For Sn2TeSe (single layer), we search for the biaxial strain in its plane that brings the band gap to 0.83 eV. A result within 0.02 eV counts as a match. The method is LDA, and the program is GPAW. The crystal structures were relaxed with HSE06 before these calculations. The runs are limited to -1, 0, +1 and +2 %.

The first result, at +1 %, is 0.92 eV. The value is too high. With only one run, we do not know which direction helps. We try 0 % next and get 0.83 eV. That is close enough to the target of 0.83 eV. The search stops here.